The question for TaNb3N4 (Pmm2) is this: at which share of N replaced by P does its volume per atom come to 15.1 Å³, within 0.3 Å³? Calculations with PET-OMat-S in UPET 0.3.1 will tell us. The only settings at which we can run the calculation are 0, 25, 50, 75 and 100 %.

The first run, at 100 %, gives 16.1 Å³. A value that is too high at an end of the range tells us which way to go, since settings exist on one side only. The next step is 50 %, and this run gives 13.8 Å³. The straight line through the two most recent runs crosses the target at about 78 %. Taking the closest available setting, 75 %, we find 14.9 Å³. The result therefore lies close enough to the target of 15.1 Å³, and we stop after three runs.